Target for this series: a lattice parameter b of 13.4393 Å for LaSi (Cmcm), within 0.0080 Å, by adjusting the share of La replaced by Zr. Calculations are done with PBE in Quantum ESPRESSO. No settings other than 0, 6.25, 12.5 and 25 % could be computed in this series.

The first run, at 12.5 %, gave 13.4945 Å. The value exceeds the target, and one run alone does not indicate the direction. A second run at 25 % gave 13.5919 Å. The last two results, joined by a straight line, indicate roughly 5.4 %. At 6.25 %, the closest setting, the result was 13.4839 Å. The last step went in the right direction but not far enough. The next run, at 0 %, gave 13.4384 Å. The result agrees with the target of 13.4393 Å within the tolerance, so no further runs are needed. The search took four runs. Exactly 13.4393 Å would correspond to approximately 0.12 %, by interpolation between the runs.